We search 10 crystals of three elements for one with a volume per atom of 12.129 Å³ to within 0.300 Å³, running PBE calculations in Quantum ESPRESSO one candidate at a time.

Here are the candidates together with their known mean atomic mass.

```
candidate         structure  mean atomic mass (u)
MgZn3O4               I-42m                    36
NaMgSb               P4/nmm                    56
La2CoO4              I4/mmm                    57
Ga3As2N                Imm2                    62
Ga2InN3               P-3m1                    49
LaFeS3     cubic perovskite                    58
Zr2TiN3               P-3m1                    45
TiMoC                  P3m1                    52
AlB3N4                 P3m1                    14
AlIn3O6                  R3                    47
```

Earlier results give us a hint for crystals of three elements. Those whose mean atomic mass is higher mostly have a volume per atom that is larger, so we pick candidates with that in mind.

Our first calculation is for Ga3As2N, and it gives a volume per atom of 19.080 Å³.

Too high. We move to Zr2TiN3, whose mean atomic mass is lower at 45 u, and get 11.326 Å³.

Drawing a straight line through the two latest results suggests a mean atomic mass of about 47 u. The closest remaining candidate is AlIn3O6 (47 u), which gives 11.944 Å³.

This crystal is the one we were looking for, and the search stops here.